This run series determines the share of As replaced by P at which the lattice parameter c of Al2SbAs (R3m) reaches 7.29 Å, within 0.01 Å. Each run is a PBE calculation in the unnamed code. Only the settings 0, 33.3, 66.7 and 100 % are available for runs.

A first calculation is made at 66.7 %. It returns 7.25 Å. The target is higher than this result. A second point is needed to find the direction. At 0 %, the value is 7.33 Å. A linear estimate from the last two runs puts the target near 33 %. The closest setting that can be used is 33.3 %. It gives 7.29 Å. The target of 7.29 Å is reached within the tolerance. The search stops after three runs.

The following table summarizes every run. Rows follow the order in which the runs were made.

| share replaced (%) | c (Å) |
|---|---|
| 66.7 | 7.25 |
| 0 | 7.33 |
| 33.3 | 7.29 |